Setting pressure to reach a chosen density in CdO (CsCl type)

This brief records a search for the pressure that brings the density of CdO (CsCl type) to 8.810 g/cm³, to within 0.030 g/cm³, using M06-SX as implemented in VASP 6.6.1. Results can be obtained at 0, 3, 6 and 12 GPa. Intermediate or additional settings are not available.

At 3 GPa, the initial calculation yields 8.964 g/cm³. At this stage the result is too high. It is known that pressure raises the density. The search therefore moves to 0 GPa, where the value is 8.805 g/cm³. The value is sufficiently close to the target of 8.810 g/cm³, and the search is complete after two runs. Interpolation between the calculated points gives about 0.09 GPa for a value of exactly 8.810 g/cm³.